How the mean nearest-neighbour distance of MnFe2Co4Ni5 (Pmmm) depends on pressure

We want the pressure at which MnFe2Co4Ni5 (Pmmm) has a mean nearest-neighbour distance of 2.436 Å, give or take 0.002 Å. I used PBEsol in VASP to find it. I can only run it at 0, 4, 8 and 12 GPa.

Starting at 0 GPa, I got 2.449 Å.

The current value is too high. The relevant fact here is that pressure usually brings the atoms closer together. Following it, the next setting is 8 GPa. That run gives 2.421 Å.

A linear estimate through the last two runs points to about 3.7 GPa. 4 GPa is the nearest setting available, and it gives 2.435 Å.

That is within the tolerance, so the search stops here.